The search covers 11 sheets that contain selenium and seeks an electron affinity of 3.498 eV, within 0.070 eV, using PBE in GPAW 26.7.0 for one candidate after another. Before these calculations, a relaxation with rev-vdW-DF2 fixed the crystal structures. For each candidate, the band gap is already known from earlier calculations:

```
candidate                     form  band gap (eV)
ZrSn2Se6                  2 layers            0.2
MnGeP2Se6                 2 layers            0.6
SnSe                      2 layers            0.8
PtSnP2Se6             single layer            1.0
Ge2SeS                single layer            1.3
B2SeC                     3 layers            0.2
ZrSe2                     4 layers            0.2
WSe2       turned 180°, Se over Se            1.5
GaSe                      2 layers            1.5
Sb4Te3Se3             single layer            0.7
MoSe2                     3 layers            1.0
```

For sheets that contain selenium, earlier results link a larger band gap to a smaller electron affinity in most cases. The choice of the next candidate follows this trend.

The first candidate is MnGeP2Se6. Its electron affinity is 4.367 eV. Too high. A candidate with a larger band gap follows, namely PtSnP2Se6 at 1.0 eV, and yields 4.158 eV. Since the value lies above the target, the search picks WSe2, whose band gap of 1.5 eV is larger. It gives 3.497 eV. With this match, the search concludes after three runs.